The goal is an in-plane stress of -4.79 GPa for CeCo2Si2 (I4/mmm), give or take 0.40 GPa. The question is what biaxial strain in the (001) plane gets there. We use PET-OMat-S calculations in UPET to find out. Runs were possible at a fixed set of settings only. These were -2, -1, +1 and +2 %.

We start at -1 %. The result is -2.20 GPa.

The search tries -2 % next and gets -4.73 GPa. The reason for this choice is simple. The value was too high, and more stretching needs more tensile stress. That is within the tolerance, and the search ends.